Exercise: at which share of In replaced by Ga does the density of AlIn5Sb6 (Pm) reach 5.48 g/cm³, within 0.01 g/cm³? Calculations with LDA in VASP 6.6.1 answer this. Runs are possible only at 0, 40, 60, 80 and 100 %.

The first run, at 80 %, gives 5.51 g/cm³. The value is above the target, but one point gives no direction. A second run at 40 % gives 5.57 g/cm³. Drawing a straight line through the last two points puts the target near 100 %. We run the nearest setting, 100 %, and get 5.48 g/cm³. This lies within the tolerance, so the search ends after three runs.